This search goes through 9 films with (11-20) faces to find an electron affinity of 3.5 eV, within 0.1 eV. One candidate is calculated at a time, using PBEsol in Quantum ESPRESSO 7.5.

The table below gives the band gap of every candidate, taken from earlier calculations.

<table>
<tr><th>candidate</th><th>crystal structure</th><th>film</th><th>band gap (eV)</th></tr>
<tr><td>InN(11-20)</td><td>wurtzite</td><td>10.6 Å</td><td>0.339</td></tr>
<tr><td>AlBBiAs(11-20)</td><td>R3m</td><td>7.9 Å</td><td>0.419</td></tr>
<tr><td>AlBPN(11-20)</td><td>R3m</td><td>4.7 Å</td><td>0.401</td></tr>
<tr><td>Ag2IBr(11-20)</td><td>R3m</td><td>6.7 Å</td><td>1.901</td></tr>
<tr><td>CaMg2Bi2(11-20)</td><td>P-3m1</td><td>7.1 Å</td><td>0.380</td></tr>
<tr><td>SnPb2Te2Se(11-20)</td><td>P-3m1</td><td>8.9 Å</td><td>0.643</td></tr>
<tr><td>Sc2SeSO(11-20)</td><td>P6_3mc</td><td>5.3 Å</td><td>1.516</td></tr>
<tr><td>Hg5Se4S(11-20)</td><td>R3m</td><td>6.5 Å</td><td>0.696</td></tr>
<tr><td>Al2GaN3(11-20)</td><td>P3m1</td><td>9.4 Å</td><td>2.227</td></tr>
</table>

Among films with (11-20) faces, a larger band gap mostly goes with a smaller electron affinity, according to earlier results. The search uses this as a guide. The search starts with AlBPN(11-20), which gives 4.8 eV. The result is above the target. A crystal with a larger band gap is next, Ag2IBr(11-20) at 1.901 eV, and it gives 3.8 eV. Since the value is too high, Al2GaN3(11-20) is chosen next for its larger band gap, 2.227 eV. It gives 3.5 eV. This crystal meets the target, which ends the search after three runs.